The question now is at which pressure the lattice parameter c of Ba2SnPbO6 (P4/mmm) reaches 8.37 Å, to within 0.01 Å. I answer it with r2SCAN calculations in VASP. For this question I work with the settings 0, 4, 8 and 12 GPa only, because those are the ones at which a run can be done.

My first calculation is at 0 GPa. It gives 8.44 Å. Since the value is too high and pressure usually shortens the lattice parameters, I shift to 4 GPa. The result there is 8.37 Å. That is within the tolerance, so I stop here.